At which biaxial strain in the (001) plane does the volume per atom of K2LiVS4 (Fddd) reach 26.1 Å³, within 0.1 Å³? This section answers the question with PET-MAD-S 1.6 calculations in UPET. Calculations are available only at -2, -1, 0, +1 and +2 %.

At 0 %, the starting point, the value is 25.7 Å³.

So far the value is too low. It is known that stretching a crystal usually gives it more volume. The next run accordingly used +2 % and obtained 26.4 Å³.

From a linear estimate through the last two points, the target lies at about +1.1 %. The next run therefore uses +1 % and gives 26.1 Å³.

The result is close enough to 26.1 Å³ to lie within the tolerance, so the search stops here.